We search 9 crystals that contain strontium for one with a volume per atom of 26.322 Å³ within 0.500 Å³, calculating the volume per atom with MACE-MPA-0 in MACE for one candidate at a time.

The following table gives the mean atomic mass of each candidate, available before the search.

| candidate | structure | mean atomic mass (u) |
|---|---|---|
| SrLuCuS3 | Cmcm | 70.39 |
| Sr2ZrNbO6 | P4/m | 45.54 |
| BaSrPt2Sb6 | Amm2 | 134.57 |
| SrCaHf4Sn2O12 | I4/mmm | 63.55 |
| SrSnO3 | Pnma | 50.87 |
| Sr2CaN2 | I4/mmm | 48.67 |
| SrLi2Nb2Se7 | I4/mmm | 70.01 |
| SrCaTaFeO6 | F-43m | 46.05 |
| SrBiAsO6 | P312 | 51.95 |

Earlier results for crystals that contain strontium show that those with a higher mean atomic mass mostly have a larger volume per atom, and this trend guides the choice among the candidates.

1. The search begins with SrCaTaFeO6, which yields 12.801 Å³.
2. Since the result is too low, the next candidate has a higher mean atomic mass. For SrLuCuS3 (70.39 u), we obtain 21.063 Å³.
3. The value falls short of the target, and we choose BaSrPt2Sb6, whose mean atomic mass is higher at 134.57 u. It gives 28.283 Å³.

Search terminated without result. From the results so far and the search rule, the sought crystal should have a mean atomic mass between 70.39 u and 134.57 u. None of the untried candidates falls in this interval. Closest value obtained: 28.283 Å³, for BaSrPt2Sb6.